Goal: find the strain along [001] under uniaxial stress at which the minimum direct gap of RbGeI2Br (Cm) reaches 0.78 eV, within 0.01 eV. Calculated with PBE+D3(BJ) in VASP 6.6.1. Before these runs, all structures were relaxed with PBEsol. Settings are limited to 0, +1.2, +2.4 and +3.6 %. Other values cannot be run.

Run 1, at 0 %, gives 0.76 eV. The value from the first run was too low. That run was already at an end of the available settings. So the search moves to the one side left. Next is +2.4 %, with 0.87 eV.

Target lies between the results at 0 % and +2.4 %. Next: +1.2 %, in between. It gives 0.81 eV. The search ends here. The results for 0 % and +1.2 % bracket 0.78 eV, but both miss the tolerance. 0 % comes closest with 0.76 eV. A line through the two results hits 0.78 eV near +0.5 %.

The runs above, listed in order:

| strain (%) | minimum direct gap (eV) |
|---|---|
| 0 | 0.76 |
| 2.4 | 0.87 |
| 1.2 | 0.81 |